At which share of S replaced by Te does the lattice parameter a of Pb2SeS (Cm) reach 17.497 Å, to within 0.030 Å? We answer this with PBE calculations in GPAW. Only the settings 0, 33.3, 66.7 and 100 % are available for runs.

Starting at 0 %, we get 17.032 Å. An extreme setting was used first, and the result was too low. The remaining candidates all lie on one side of it. Next is 33.3 %, with a result of 17.302 Å. A straight line through the two latest results hits the target at about 57 %. The closest setting is 66.7 %, with a result of 17.480 Å. That is close enough to the target of 17.497 Å, and the search stops.

The following table gives each of these runs in turn, from first to last.

| share replaced (%) | a (Å) |
|---|---|
| 0 | 17.032 |
| 33.3 | 17.302 |
| 66.7 | 17.480 |